We searched for the pressure that gave TiTaAl2 (Pmmm) a volume per atom of 16.04 Å³, within 0.03 Å³. The calculations used PBEsol in VASP 6.6.1. Runs were possible only at 0, 1.5, 3 and 6 GPa.

At 6 GPa, the first run gave 15.43 Å³. Pressure lowers the volume per atom. The value so far was too low, so this fixed the side to search. We ran 1.5 GPa and obtained 15.87 Å³. From the last two runs, a straight line gave about -0.2 GPa. We took 0 GPa, the closest available. It gave 16.04 Å³. This was within the tolerance. The search stopped.

For reference, every run is listed below in the order it was made.

```
pressure (GPa)  volume per atom (Å³)
6                              15.43
1.5                            15.87
0                              16.04
```